The target is an elastic constant C44 of 16.4 GPa, with a tolerance of 3.0 GPa, among 10 crystals of space group P3m1. Each candidate is calculated separately with PET-OMAD-S in UPET 0.3.1. The mean nearest-neighbour distance of each candidate is already known from earlier calculations:

| candidate | mean nearest-neighbour distance (Å) |
|---|---|
| Zn2Cd4TeS5 | 2.446 |
| AlB2AsP2 | 2.066 |
| VSi3C4 | 1.894 |
| ZrW2MoN4 | 2.169 |
| Cd2HgTe2Se | 2.731 |
| TaNb3Si2C6 | 1.989 |
| NbWCO | 2.013 |
| CaSn2BiAs | 2.952 |
| AlInAs2N4 | 2.004 |
| Pb4TeSe2S | 2.934 |

The choice follows a trend seen in earlier results for crystals of space group P3m1: those with a larger mean nearest-neighbour distance mostly have a lower elastic constant C44.

1. Starting with VSi3C4, the calculated elastic constant C44 is 86.2 GPa.
2. The last result lies above the target. Going to a larger mean nearest-neighbour distance, the choice is ZrW2MoN4 with 2.169 Å, giving 273.0 GPa.
3. ZrW2MoN4 broke the rule of thumb and moved the result away from the target, so more than the mean nearest-neighbour distance is involved. The search continues. To bring the value down, the next candidate has a larger mean nearest-neighbour distance: Pb4TeSe2S (2.934 Å). The result is 9.4 GPa.
4. That is too low, so the next pick has a smaller mean nearest-neighbour distance: Cd2HgTe2Se, with 2.731 Å. It gives 11.8 GPa.
5. Drawing a straight line through the last two results gives a mean nearest-neighbour distance of roughly 2.342 Å. The closest remaining match is Zn2Cd4TeS5 at 2.446 Å, with a result of 15.6 GPa.

That matches the target within the tolerance, so the search stops with this crystal.